We search 11 crystals of space group R3m that contain antimony for a crystal with an elastic constant C33 of 67.04 GPa, accepting deviations up to 2.00 GPa. Each candidate is calculated separately with PET-OMat-S in UPET 0.3.1. The starting point is the mean nearest-neighbour distance of the candidates, taken from earlier calculations and given in the following table.

```
candidate     mean nearest-neighbour distance (Å)
Ga3InBSb5                                   2.593
Al6InSb7                                    2.705
InCu2BiSb2                                  2.749
GaIn2BSb4                                   2.597
GaInBiSb                                    2.805
Co2Pt2SnSb                                  2.628
Ga5Bi2Sb3                                   2.717
ZnAlSbSe                                    2.538
Al3Ga2Sb3As2                                2.577
InAlSb2                                     2.740
Ga4In3Sb7                                   2.738
```

The choice of candidate follows a trend seen in earlier results for crystals of space group R3m that contain antimony: where the mean nearest-neighbour distance is larger, the elastic constant C33 is mostly lower. The calculation for InAlSb2, the first candidate, yields 81.54 GPa. Since the result lies above the target, we turn to a crystal with a larger mean nearest-neighbour distance, namely GaInBiSb at 2.805 Å. It gives 66.63 GPa. Since the value falls inside the tolerance, the search ends here with this crystal as the one sought.